### Finding the strain along [0001] under uniaxial stress that gives MgZnSeS (P3m1) a chosen minimum direct gap

For MgZnSeS (P3m1), we search for the strain along [0001] under uniaxial stress that gives a minimum direct gap of 3.62 eV within 0.01 eV. The calculations use PBEsol0 in VASP 6.6.1. A relaxation with PBEsol provides the crystal structures used here. The available settings are -0.8, 0, +0.8 and +1.6 %, and no others.

Our first run uses 0 % and returns 3.66 eV. The value is too high. With only one run we cannot tell the direction, so we try −0.8 % as well and obtain 3.69 eV. A straight line through the last two runs reaches the target at about +1.07 %. The nearest available setting is +0.8 %, and it gives 3.62 eV. This is close enough to the target of 3.62 eV, which ends the search after three runs.

The following table summarises all of these runs in the sequence in which they are carried out.

| strain (%) | minimum direct gap (eV) |
|---|---|
| 0 | 3.66 |
| −0.8 | 3.69 |
| 0.8 | 3.62 |